## Setting the strain along [0001] under uniaxial stress to get the target volume per atom for BaTiO3 (R3m)

To see where the volume per atom of BaTiO3 (R3m) comes to 12.26 Å³ within 0.03 Å³, I varied the strain along [0001] under uniaxial stress and calculated each case with LDA in GPAW 26.7.0. Of all the settings, only -3, -1.5, 0, +1.5 and +3 % are open to me for runs.

I started at 0 % and got 12.39 Å³. The last result was too high, and since stretching a crystal usually gives it more volume, −3 % was the sensible next setting. That run gave 12.15 Å³. A linear estimate from the two latest runs gives about −1.6 %. The nearest available setting is −1.5 %, and there the result was 12.27 Å³. Close enough to the target, so I stopped here.